Using VASP with PBE, runs for SiGe (R3m) at different values of biaxial strain in the (0001) plane are made until the maximum zone-centre phonon frequency without LO shift comes within 1 cm⁻¹ of 438 cm⁻¹. Only -0.5, 0, +0.5 and +1 % are available as settings for the runs.

The search starts at 0 %, which gives 449 cm⁻¹. The value lies above the target. Since one run cannot tell which direction helps, a second is made at −0.5 %, with 455 cm⁻¹. From the last two runs, a linear estimate gives roughly +0.92 %. The closest setting that can be run is +1 %, and it yields 438 cm⁻¹. This meets the tolerance. Search finished.